Target: a volume per atom of 10.997 Å³ for IrO2 (rutile), within 0.005 Å³. Variable: strain along [001] under uniaxial stress. Method: PBE in VASP. The settings at which a run can be performed are -1, 0, +1 and +2 %, and no intermediate values are available.

The search starts at 0 %, which gives 10.959 Å³.

With the result too low, the search turns to the side indicated by physics: stretching a crystal usually gives it more volume. Accordingly, +1 % is run next and returns 10.996 Å³. With this result inside the tolerance of the target, the search is complete.